# The ionisation energy of films with (110) faces: looking for a match

Using r2SCAN in the unnamed plane-wave code, we calculate the ionisation energy of 13 films with (110) faces, one at a time, until we find one at 5.66 eV within 0.10 eV.

Earlier calculations give us a starting point: the mean nearest-neighbour distance of each candidate, shown in the table below.

| candidate | crystal structure | film | mean nearest-neighbour distance (Å) |
|---|---|---|---|
| MgHgTe2(110) | I-42d | 11.4 Å | 2.7717 |
| SnO2(110) | Pbcn | 11.0 Å | 2.0152 |
| HfO2(110) | P2_1/c | 3.6 Å | 1.9793 |
| TiO2(110) | Pbcn | 3.5 Å | 1.7873 |
| ScTaO4(110) | P2/c | 11.0 Å | 1.9080 |
| Li2ClF(110) | P4/mmm | 21.2 Å | 2.1096 |
| Cd2Ge2As3N(110) | – | 8 Å, N at the surface | 2.2102 |
| Ag2O3(110) | Fdd2 | 16.2 Å | 1.9834 |
| GaBi(110) | – | 11 Å, Bi at the surface | 2.7335 |
| BiAsSe(110) | Pnma | 5.2 Å | 2.5476 |
| SiO2(110) | C222_1 | 13.2 Å | 1.5802 |
| SrCl2(110) | fluorite | 22.0 Å | 2.9824 |
| Mg2V2O7(110) | C2/m | 5.0 Å | 1.7603 |

For films with (110) faces, earlier results point to an opposite trend: a larger mean nearest-neighbour distance mostly means a lower ionisation energy. That trend guides our choice.

1. The first candidate is Li2ClF(110), and its ionisation energy comes out at 7.87 eV.
2. Too high. The next candidate should have a larger mean nearest-neighbour distance, so we pick MgHgTe2(110), with 2.7717 Å, and get 5.59 eV.

This is the crystal we were looking for.